Finding a target volume per atom among crystals that contain ruthenium

Which of 10 crystals that contain ruthenium has a volume per atom of 17.721 Å³, within 0.100 Å³? The volume per atom is calculated for one candidate at a time with PET-OMat-S in UPET. Each candidate's mean atomic mass is available in advance, as listed here.

| candidate | structure | mean atomic mass (u) |
|---|---|---|
| CuAgRu | P3m1 | 90.83 |
| Sr2NbRuO6 | P4/mmm | 46.52 |
| TiV2RuO6 | R3 | 34.68 |
| CoRu3 | R-3m | 90.54 |
| NiPtRu2 | P-6m2 | 113.98 |
| CoRuSiGe | P2_1 | 65.18 |
| Fe2RuBiO6 | R3 | 51.77 |
| Hf3Ru3BiAs2 | P3 | 133.06 |
| GaRu3 | Fm-3m | 93.23 |
| AgRu3 | Cu3Au type | 102.77 |

Trend from earlier results, limited to crystals that contain ruthenium: higher mean atomic mass, mostly larger volume per atom. Candidates are picked accordingly. Starting with Sr2NbRuO6 gives a volume per atom of 13.121 Å³. Too low. The next choice is Hf3Ru3BiAs2, whose mean atomic mass is higher at 133.06 u. It yields 17.758 Å³. The target value 17.721 Å³ is met by this crystal, and the search stops.